Picking a candidate from crystals with the wurtzite structure by minimum direct gap

We are looking among 12 crystals with the wurtzite structure for one with a minimum direct gap of 1.149 eV, give or take 0.090 eV. Candidates are calculated one by one with HSEsol in VASP 6.6.1. Structural relaxation was done separately and earlier, with PBEsol. Each candidate's mean atomic mass is known beforehand and is listed here.

```
candidate  mean atomic mass (u)
AlAs                       51.0
AlSb                       74.4
CdS                        72.2
GaP                        50.3
SnC                        65.4
SiSn                       73.4
AlP                        29.0
AgBr                       93.9
AlN                        20.5
GaAs                       72.3
AgCl                       71.7
MgSe                       51.6
```

The choice is guided by earlier results for crystals with the wurtzite structure, where a higher mean atomic mass usually came with a smaller minimum direct gap.

The first candidate is AlAs, and its minimum direct gap comes out at 2.467 eV. The result is above target, so a higher mean atomic mass is called for. SiSn has 73.4 u and comes out at 0.711 eV. From the last two runs, a linear estimate suggests a mean atomic mass near 67.8 u. SnC is closest among the rest at 65.4 u, and it comes out at 1.843 eV. A straight line through the last two results puts the target at a mean atomic mass of about 70.3 u. Of the crystals left, AgCl comes nearest, at 71.7 u, and it gives 2.505 eV. AgCl moved us further from the target, contrary to the rule of thumb. So mean atomic mass alone does not decide it, and we continue. Since the value is too high, we try GaAs, which has a higher mean atomic mass of 72.3 u. Result: 1.188 eV. Done. GaAs gives 1.188 eV, close enough to 1.149 eV, and it took five runs.